The aim was to find the number of layers at which the minimum direct gap of BN (Fmm2) reached 7.016 eV, within 0.060 eV. This was determined by calculations with GLLB-SC in GPAW 26.7.0. Structural relaxation had been carried out earlier with a different method, rev-vdW-DF2. The runs were restricted to the following settings: 1, 2, 3 and 5 layers.

The search began at 5 layers, where the calculation gave 6.785 eV. The value from the first run was too low, and that run had already used a setting at the limit of the range. This left settings on one side only. The run with 2 layers gave 7.352 eV. The runs at 2 layers and 5 layers enclosed the target. A run at 3 layers, lying between them, gave 7.045 eV. With this value inside the tolerance, the search was complete after three runs.